The task: find the biaxial strain in the (001) plane at which BaCaTi2O6 (P4mm) has a strain normal to the plane of -2.155 %, to within 0.500 %. Each run is a MACE-MPA-0 calculation in MACE. Keep in mind that runs can be done at -2, -1, +1 and +2 % and nowhere in between.

The first run, at -1 %, gives 4.744 %.

Because a crystal that is stretched in a plane usually gets thinner across it, a value that is too high points to +1 %. That run gives -1.951 %. That is close enough to -2.155 %, so we stop.